**Crystals of three elements: identification of a crystal with a specified minimum direct gap**

A crystal with a minimum direct gap of 6.8 eV (tolerance 0.2 eV) is sought among 13 crystals of three elements. Each candidate is calculated in turn, using r2SCAN0 in VASP 6.6.1. Prior to these calculations, all structures had been relaxed with PBEsol.

The mean atomic mass, already known, is listed for each candidate:

\begin{tabular}{lr}
\hline
candidate & mean atomic mass (u) \\
\hline
Sc3GaN4 (Cmmm) & 33 \\
PbTiO3 (cubic perovskite) & 61 \\
KMgAs (P4/nmm) & 46 \\
LiScO2 (Pnma) & 21 \\
Si5GeN8 (Pm) & 23 \\
Y3TaO7 (Cmcm) & 51 \\
MgCd2Se3 (P3m1) & 81 \\
Na3LiS4 (P3m1) & 26 \\
GaAlAs2 (Pmn2\_1) & 62 \\
Sr2CaF6 (Immm) & 37 \\
TaAlO4 (Cmmm) & 45 \\
CdPtF6 (R-3) & 53 \\
Cs2SnI6 (Fm-3m) & 127 \\
\hline
\end{tabular}

For crystals of three elements, a higher mean atomic mass has mostly been found together with a smaller minimum direct gap in earlier results. The next candidate was selected on this basis.

For LiScO2, taken first, the minimum direct gap is found to be 7.1 eV. The value exceeds the target. A higher mean atomic mass is chosen, that of Na3LiS4 (26 u), giving 3.3 eV. Since the result is too low, Si5GeN8 follows, its mean atomic mass being lower at 23 u. It gives 6.9 eV. This crystal is the one sought, and the search ends here.